# The density of states near the Fermi level of films with (11-20) faces that contain silicon and the search for a target value

Among 12 films with (11-20) faces that contain silicon, one with a density of states near the Fermi level of 0.37 states/eV per atom, within 0.01 states/eV per atom, is sought. Candidates are calculated one at a time with PBEsol in the unnamed plane-wave code.

Earlier calculations supply the mean nearest-neighbour distance for all candidates, which are listed here.

| candidate | crystal structure | film | mean nearest-neighbour distance (Å) |
|---|---|---|---|
| HfTa2Si3C6(11-20) | – | 10 Å, Hf at the surface | 1.917 |
| SiGe6C(11-20) | P3m1 | 7.6 Å | 2.233 |
| NiPdSi4(11-20) | R-3m | 3.9 Å | 2.352 |
| TaSiC2(11-20) | R3m | 9.6 Å | 1.905 |
| SiSn2Pb(11-20) | R3m | 6.7 Å | 2.719 |
| Ta7Si2C5(11-20) | – | 11 Å, Si at the surface | 2.269 |
| ZnSiSb2(11-20) | R3m | 6.4 Å | 2.552 |
| Co3Ni5Pt2Si20(11-20) | – | 9 Å, Pt at the surface | 2.309 |
| Co3Ni5Ru2Si20(11-20) | – | 9 Å, Ru at the surface | 2.302 |
| Ta10Si2C3S5(11-20) | – | 8 Å, Si at the surface | 2.264 |
| Si9C(11-20) | R3m | 5.5 Å | 2.207 |
| NbWSi2C4(11-20) | P3m1 | 6.3 Å | 1.887 |

Earlier results for films with (11-20) faces that contain silicon link mean nearest-neighbour distance and density of states near the Fermi level: where the mean nearest-neighbour distance is larger, the density of states near the Fermi level is mostly higher. This rule guides the search.

1. SiSn2Pb(11-20) comes first. Its density of states near the Fermi level is 0.53 states/eV per atom.
2. Too high, so the search moves to a smaller mean nearest-neighbour distance. ZnSiSb2(11-20), at 2.552 Å, gives 0.51 states/eV per atom.
3. Since the value is too high, NiPdSi4(11-20) follows, with its smaller mean nearest-neighbour distance of 2.352 Å. The result is 0.37 states/eV per atom.

This crystal meets the target within the tolerance, which ends the search.